At which share of Te replaced by Se does the lattice parameter a of ZnCu2GeTe4 (I-4) come to 5.96 Å, within 0.02 Å? Calculations with HSE06 in the unnamed code answer the question. A run is possible at 0, 25, 50, 75 and 100 %, and at no setting in between or beyond.

A first run at 75 % returns 5.75 Å. That is too low, and one run does not show which way to go, so a second run follows at 25 %. It gives 5.96 Å. The target, 5.96 Å, is reached within the tolerance, and the search stops.